# Selecting from crystals of the CsCl type that contain silicon by mean nearest-neighbour distance

There are 12 crystals of the CsCl type that contain silicon to choose from. We want a mean nearest-neighbour distance of 2.651 Å, with a tolerance of 0.020 Å. MACE 0.3.16 computes one candidate at a time with MACE-MPA-0. We already know the mean atomic mass of every candidate. The table lists these values.

```
candidate,mean atomic mass (u)
MnSi,41.5
HfSi,103.3
IrSi,110.2
CoSi,43.5
RuSi,64.6
CrSi,40.0
SiSn,73.4
TaSi,104.5
PtSi,111.6
OsSi,109.2
NiSi,43.4
ZrSi,59.7
```

Among crystals of the CsCl type that contain silicon, a higher mean atomic mass mostly goes with a larger mean nearest-neighbour distance. Earlier results show this. We use it to pick the next candidate.

The first candidate is IrSi. Its mean nearest-neighbour distance comes out as 2.584 Å.

The value falls short of the target. We pick a higher mean atomic mass. PtSi has 111.6 u and yields 2.659 Å.

This crystal is the one we were looking for. The search ends.